A target longitudinal speed of sound among crystals that contain cobalt

The aim is to find, among 12 crystals that contain cobalt, one with a longitudinal speed of sound of 5.297 km/s to within 0.050 km/s. Each candidate was calculated in turn with SevenNet-l3i5 in SevenNet 0.13.0. Known values of the mean atomic mass for the candidates are as follows.

```
candidate            mean atomic mass (u)
MnFe2Co5Pt4 (Pmmm)                    103
Al2Co2Cu (I4/mmm)                      47
Hf3Co3SiGe2 (P-6)                      98
Fe2Co5NiPt8 (I-42m)                   127
CoPdSO (R3m)                           53
HfCoNiSi2 (I-4m2)                      70
MnFe2Co5Pd4 (Pmm2)                     74
TiTa2Co9 (P-3m1)                       78
CoAs (Pnma)                            67
CoCu3 (Pmmm)                           62
Fe2Co3Pt3 (P4mm)                      109
Co3NiO6 (R3)                           33
```

The choice is guided by earlier results for crystals that contain cobalt: in these, a higher mean atomic mass usually comes with a lower longitudinal speed of sound.

For Fe2Co3Pt3, the first candidate, the longitudinal speed of sound is 4.772 km/s.

Since the value falls short, we chose TiTa2Co9, with a lower mean atomic mass of 78 u, and obtained 5.306 km/s.

So this is the one, and the search is complete after two runs.